Finding the strain along [010] under uniaxial stress that gives NbVO4 (Pmma) the wanted uniaxial stress

Calculations with PBE in the unnamed code were used to determine the strain along [010] under uniaxial stress for which NbVO4 (Pmma) reaches a uniaxial stress of 2.41 GPa, within 0.50 GPa. The available runs are restricted to -3, -1.5, +1.5 and +3 %, and intermediate settings were not computed.

The search began at −1.5 %, where the value is −2.77 GPa. So far the result is too low. Because more stretching needs more tensile stress, the search continued with +1.5 % and obtained 2.56 GPa. With this the target of 2.41 GPa is met within the tolerance, and the search is complete. Between the runs, an interpolation places the exact value of 2.41 GPa at roughly +1.42 %.